A target effective electron mass among crystals that contain boron

We now seek, among 9 crystals that contain boron, a crystal with an effective electron mass of 1.26 mₑ, allowing 0.02 mₑ. The effective electron mass is obtained with PBEsol in the unnamed plane-wave code for one candidate after another. Previous calculations provide the band gap for all candidates. They are shown in the table that follows.

```
candidate,band gap (eV)
Sr2MgB2Se6 (C2/m),0.977
Ba3B2As4 (P2_12_12_1),1.325
SiPbB2O6 (R-3),4.441
GePbB2O6 (R-3),3.704
Sc3Al3Ga2In3BN12 (P3),1.278
B4AsP3 (Cm),0.856
B3PC6N2 (P1),1.599
SnPbB2O6 (R-3),3.265
B6Sb5P (P31m),0.696
```

In earlier results for crystals that contain boron, the crystals whose band gap is larger mostly have an effective electron mass that is larger. This trend guides the choice.

For Sr2MgB2Se6, the first candidate, the calculation gives an effective electron mass of 0.58 mₑ. Since the value is too low, the next candidate is SiPbB2O6, with a larger band gap of 4.441 eV. Its result is 1.25 mₑ. Since the result is within the tolerance, the search has found its crystal.